At which strain along [100] under uniaxial stress does the uniaxial stress of Nb2AsP (Imm2) reach -1.12 GPa, within 0.20 GPa? We answer this with calculations using PBE in Quantum ESPRESSO. The runs are limited to -1, -0.5, +0.5 and +1 %.

The first run is at +0.5 %. It gives 1.09 GPa.

So far the result is too high. Since more stretching needs more tensile stress, we move to -0.5 %. The result is -1.10 GPa. The result agrees with -1.12 GPa within the tolerance. The search ends after two runs.